The task is to find the strain along [010] under uniaxial stress at which the Fermi velocity of TiSi (Cmmm) reaches 4.440 ×10⁵ m/s, within 0.020 ×10⁵ m/s, using PBEsol calculations in VASP 6.6.1. Only the settings -3, -1.5, 0 and +3 % were available for the runs.

The first run, at −3 %, gives 4.706 ×10⁵ m/s. Starting at the edge of the range produced a result that was too high. The search therefore continues on the one remaining side with −1.5 %, for which the calculation gives 4.551 ×10⁵ m/s. Drawing a straight line through the last two results puts the target at about −0.4 %. Of the available settings, 0 % is nearest, and it gives 4.451 ×10⁵ m/s. Here the target of 4.440 ×10⁵ m/s is met within the tolerance, after three runs in total.